## Finding the share of Al replaced by Y at which AlCuO2 (R-3m) reaches a target mean nearest-neighbour distance

Using VASP with PBEsol, we search for the share of Al replaced by Y that gives AlCuO2 (R-3m) a mean nearest-neighbour distance of 1.885 Å, accepting any result within 0.003 Å of this value. Only the settings 0, 33.3, 66.7 and 100 % are admissible in the runs, which means that the search proceeds over these values alone.

At 0 %, the starting point of the search, the result is 1.869 Å. The extreme setting used in the first run produced a value that was too low, which leaves only one side of the range open. The run with 33.3 % follows and gives 1.886 Å. The target of 1.885 Å is thus met within the tolerance, which concludes the search. If the runs are interpolated, the setting at which the value is exactly 1.885 Å comes to about 31.3 %.